Finding the biaxial strain in the (0001) plane that gives SiC (P3m1) a chosen bulk modulus

At which biaxial strain in the (0001) plane does the bulk modulus of SiC (P3m1) equal 217.8 GPa, within 2.0 GPa? Calculations with PBEsol in Quantum ESPRESSO 7.5 settle it. The search is limited to -1.5, -0.75, 0, +0.75 and +1.5 %. Runs cannot be made at any other setting.

The first run is at 0 %. It gives 206.4 GPa. Too low so far. To find the direction, the next run is at +0.75 %. The result is 196.0 GPa. A straight line through the last two runs reaches the target at about -0.82 %. The nearest available setting is -0.75 %. It gives 217.0 GPa. The result meets the target of 217.8 GPa within the tolerance. The search stops after three runs.